To find the shear strain ε_xy at which Ir (fcc) has an energy above the undeformed crystal of 6.3 meV/atom (within 1.0 meV/atom), I ran a series of LDA calculations in the unnamed code. Runs are possible at +0.29, +0.57, +0.86, +1.14, +1.43, +1.71 and +2 % and at no other settings.

At +0.57 %, the calculation gives 1.6 meV/atom.

At this point the result is too low. It is known that the energy rises as the crystal is deformed further, so the search moves to +1.14 %. This gives 6.5 meV/atom. The result is within the tolerance, which ends the search after two runs.